For LiMnO2 (P-1), runs with r2SCAN in GPAW 26.7.0 were used to locate the biaxial strain in the (001) plane that gives a band gap of 1.882 eV ± 0.006 eV. All calculations start from structures previously relaxed with PBE. Calculations are available only at the following settings: -4.5, -3, -1.5 and 0 %.

The search begins at 0 %, where the result is 1.927 eV. A value that is too high at the outermost setting leaves only one direction open. This was the outcome of the first run, and the search continued with -1.5 %, which gave 1.895 eV. Moving further in the same direction, the next run is made at -3 %. It gives 1.867 eV. The closest result, 1.895 eV, was obtained with -1.5 %, but it is not within the tolerance. Neither is the result of the neighbouring setting. The two settings, -3 % and -1.5 %, give values on either side of 1.882 eV, and a linear estimate places the target at approximately -2.2 %.